**Matching a specified transverse speed of sound among crystals that contain magnesium**

This search determines which of 8 crystals that contain magnesium reaches a transverse speed of sound of 2.466 km/s within 0.040 km/s. The transverse speed of sound is obtained with MACE-MPA-0 in MACE, for one candidate per run.

The candidates and their mean nearest-neighbour distance, as obtained in earlier calculations:

| candidate | structure | mean nearest-neighbour distance (Å) |
|---|---|---|
| Mg2SiH2O5 | Imm2 | 1.47 |
| Mg3FeS8 | R-3 | 2.25 |
| Mg4TeSe2S | P3m1 | 2.59 |
| Mg2Zn3CdO6 | Pmmm | 2.14 |
| MgGa4CdO8 | F-43m | 2.03 |
| Mg3InB | Pm-3m | 2.49 |
| MgSn2PbO6 | R3 | 2.13 |
| Mg2Zn2SiSnO8 | Imm2 | 1.90 |

Among crystals that contain magnesium, a larger mean nearest-neighbour distance has mostly gone with a lower transverse speed of sound in earlier results. The next candidate is chosen on this basis.

The search begins with Mg4TeSe2S, which gives 2.259 km/s. The value is too low. Mg3FeS8, with its smaller mean nearest-neighbour distance of 2.25 Å, is calculated next and yields 3.716 km/s. The two most recent results, on a straight line, reach the target at a mean nearest-neighbour distance of approximately 2.54 Å. Calculated next: Mg3InB (2.49 Å), with 2.442 km/s. The search is complete: the crystal sought has been identified after three runs.